Finding the biaxial strain in the (100) plane that gives SiGe7 (Pmm2) a target mean nearest-neighbour distance

The study seeks the biaxial strain in the (100) plane at which SiGe7 (Pmm2) has a mean nearest-neighbour distance of 2.436 Å, within 0.002 Å. We run Tersoff in LAMMPS to find it. Runs are available at -1, 0, +1 and +2 % and at no other setting.

The first run, at 0 %, gives 2.425 Å. With the value too low, the study turns to the side that the physics favours, because stretching a crystal usually moves its atoms apart. It runs +2 % and obtains 2.446 Å. The linear estimate from the last two runs points to about +1.0 %, so we run at +1 %, the closest available setting. It yields 2.436 Å. With this the search reaches 2.436 Å within the tolerance and stops.